# Tuning the density of WS2 (P6_3/mmc) by strain along [11-20] under uniaxial stress

The question addressed is which strain along [11-20] under uniaxial stress brings the density of WS2 (P6_3/mmc) to 7.931 g/cm³, within 0.008 g/cm³. Answers are obtained from PBE+D3(BJ) calculations carried out in the unnamed plane-wave code. Within this study, a crystal can be evaluated at -1, 0, +1 and +2 % only.

Starting at +1 %, one obtains 7.821 g/cm³. The result up to this point is too low. Given that stretching a crystal usually lowers its density, the setting −1 % is examined next. It gives 7.926 g/cm³. This value satisfies the tolerance, and the search therefore ends.